**Searching crystals that contain zinc for a crystal with a given elastic constant C13**

Which of 10 crystals that contain zinc has an elastic constant C13 of 22.9 GPa, within 0.9 GPa? We calculate the elastic constant C13 one candidate at a time with PET-OMat-S in UPET. The candidates and their volumes per atom, known from earlier calculations, appear in the table.

| candidate | structure | volume per atom (Å³) |
|---|---|---|
| ZnNiSn2 | P-3m1 | 19.7 |
| ZnCdHg2S4 | P3m1 | 25.0 |
| ZnAlSbTe | R3m | 29.9 |
| Zn8Se3S5 | P3m1 | 21.5 |
| ZnAlSbSe | R3m | 27.1 |
| Th2Zn | I4/mcm | 27.2 |
| ZnHg2Te2S | P3m1 | 31.2 |
| Zn5Te2S3 | R3m | 23.8 |
| ZnAlSbS | R3m | 25.4 |
| MgZn4Te5 | R3m | 30.5 |

For crystals that contain zinc, earlier results show that the elastic constant C13 mostly falls as the volume per atom rises, with a larger volume per atom giving a lower elastic constant C13. This steers the search. The first candidate is Zn8Se3S5, and its elastic constant C13 comes out at 35.0 GPa. Too high. We therefore turn to ZnAlSbSe, whose volume per atom is larger at 27.1 Å³, and obtain 26.7 GPa. The linear estimate through the last two points is a volume per atom of 29.7 Å³. The nearest candidate still open is ZnAlSbTe, with 29.9 Å³. The result is 23.3 GPa. This crystal meets the criterion, and the search closes.